Which biaxial strain in the plane normal to [001] gives HfB2 (P6/mmm) a pressure of 6 GPa, within 1 GPa? Calculations with PBE in the unnamed code settle this. The workflow accepts only -3, -2.5, -2, -1.5, -0.5, +0.5, +1 and +3 % as settings, so the answer has to come from this list.

The first run, at +1 %, gives -4 GPa. With the value too low, we turn to -1.5 %, because stretching a crystal lowers the pressure in it. This run gives 6 GPa. This lies within the tolerance, so the search stops here after two runs.